The aim is to find the pressure at which the band gap of CdTe (zinc blende) reaches 0.80 eV, within 0.01 eV. This is determined from PBE calculations in GPAW. Geometries come from a prior relaxation with r2SCAN. The available settings are limited to 0, 1.5, 3 and 4.5 GPa.

A first run at 0 GPa yields 0.70 eV.

Starting from an extreme setting gave a value that is too low. That leaves settings on one side only, and the next run, with 1.5 GPa, gives 0.80 eV.

With this result the target of 0.80 eV is met within the tolerance, after two runs in total.